Tuning the density of Li2AgGe (R-3m) by pressure

To determine the pressure that gives Li2AgGe (R-3m) a density of 5.451 g/cm³ (within 0.020 g/cm³), I performed calculations with PET-OMAD-S in UPET. Calculations are available only at the following settings: 0, 1.5, 3 and 6 GPa.

A first calculation at 3 GPa yields 5.708 g/cm³.

The value so far is too high. Since pressure raises the density, I move to 0 GPa, which gives 5.443 g/cm³.

That is close enough to 5.451 g/cm³, and the search is complete.